This search asks which of 16 crystals of space group P-3m1 has a density of 7.452 g/cm³, within 0.200 g/cm³. We calculate the density with CHGNet 0.3.0+D3(BJ) in the chgnet package, one candidate at a time. The mean atomic mass is available in advance for every candidate and appears in the table below.

| candidate | mean atomic mass (u) |
|---|---|
| WMoSe4 | 99.28 |
| Na2PtC2 | 53.02 |
| Ce2TiO6 | 47.12 |
| WSeS | 98.29 |
| HfSn3Te8 | 129.62 |
| GaInS2 | 62.17 |
| ZrTiS4 | 44.56 |
| Hf2Se3S | 104.33 |
| MgBe2P2 | 20.86 |
| HfSnS4 | 70.91 |
| CaMg2N2 | 23.34 |
| Rb2SnF6 | 44.85 |
| Mg2CdN2 | 37.81 |
| WMoS4 | 68.01 |
| La2O3 | 65.16 |
| MoSeS | 68.99 |

This trend holds for crystals of space group P-3m1 in earlier results: as the mean atomic mass gets higher, the density mostly gets higher. It guides which candidate comes next.

GaInS2 comes first and gives a density of 4.433 g/cm³.

That is too low, so the next candidate has a higher mean atomic mass: Hf2Se3S, at 104.33 u. It gives 7.481 g/cm³.

That matches the target of 7.452 g/cm³ within the tolerance, and the search ends after two runs.